# Selection of a crystal by minimum direct gap among crystals of space group R-3

Target: a minimum direct gap of 0.8 eV, within 0.1 eV. Candidates: 10 crystals of space group R-3. Method: PBEsol in GPAW, one candidate per run. The input structures were relaxed with r2SCAN prior to this work. For all candidates the mean atomic mass is available in advance:

```
candidate	mean atomic mass (u)
NbGaCl6	47
NbGaF6	35
MgCdC2S6	35
In6WO12	56
SrSnB2O6	32
NbGaBr6	80
NiSnO3	45
MgSnB2O6	26
TeSeO6	38
BaSnB2O6	37
```

Earlier results show that minimum direct gaps of crystals of space group R-3 mostly fall as their mean atomic masses rise. The choice of candidates follows this.

The first candidate is NbGaF6. Its minimum direct gap comes out as 3.2 eV.

Too high. Moving to a higher mean atomic mass, the next run is In6WO12 (mean atomic mass 56 u), with a result of 2.0 eV.

A linear estimate from the last two results gives a mean atomic mass of roughly 77 u. The closest remaining candidate is NbGaBr6 (80 u), with a result of 0.7 eV.

The result matches the target, which identifies this crystal as the one sought and ends the search.